### Effective electron mass of Al3Ga2As5 (R3m) as a function of biaxial strain in the (10-10) plane

For Al3Ga2As5 (R3m), we look for the biaxial strain in the (10-10) plane that brings the effective electron mass to 0.060 mₑ, to within 0.004 mₑ, using PBE calculations in ABINIT. Runs can be done only at -4.5, -3, -1.5 and 0 %, and at no other settings.

The first run, at -4.5 %, gives 0.159 mₑ. Run one used an extreme setting, and its value was too high. That leaves settings on one side only, and -1.5 % comes next, giving 0.069 mₑ.

Still not far enough, although the direction was right. At 0 %, the result is 0.060 mₑ. That falls within tolerance, which finishes the search in three runs.